### Data on AlP (zinc blende): biaxial strain in the (111) plane and the resulting band gap

At which biaxial strain in the (111) plane does the band gap of AlP (zinc blende) come to 1.69 eV, within 0.01 eV? Calculations with r2SCAN in VASP are used to answer this. Calculations are available only at the following settings: -2.4, -1.6, -0.8 and 0 %.

A first calculation at 0 % gives 1.92 eV. The first run was made at a setting at one end of the range, and its value was too high, so only settings on one side remain. The next run therefore uses −1.6 %, which gives 1.78 eV. A linear estimate based on the last two runs gives about −2.63 %. Taking the nearest available setting, −2.4 %, the result is 1.69 eV. The run at −2.4 % gives 1.69 eV, which lies within the tolerance. The search ends here, after three runs.